**Search for the share of Si replaced by Ge that yields a specified volume per atom in W2MoSi6 (C222)**

The question addressed here is which share of Si replaced by Ge yields a volume per atom of 13.23 Å³ for W2MoSi6 (C222), within 0.08 Å³. It is answered by PET-MAD-S 1.6 calculations in UPET. Only the settings 0, 16.7, 50, 83.3 and 100 % could be sampled in the runs.

Starting at 16.7 %, the calculation yields 13.53 Å³.

A second run is required because the first value lies above the target and a single point does not indicate the direction. At 50 %, 14.09 Å³ is obtained.

The last change moved the result away from the target. The setting is therefore changed in the opposite direction, to 0 %, which gives 13.26 Å³.

Since the deviation from 13.23 Å³ is within the tolerance, this setting was accepted and the search was terminated after three runs.

All runs described above are listed in the following table in the order in which they were performed.

| share replaced (%) | volume per atom (Å³) |
|---|---|
| 16.7 | 13.53 |
| 50 | 14.09 |
| 0 | 13.26 |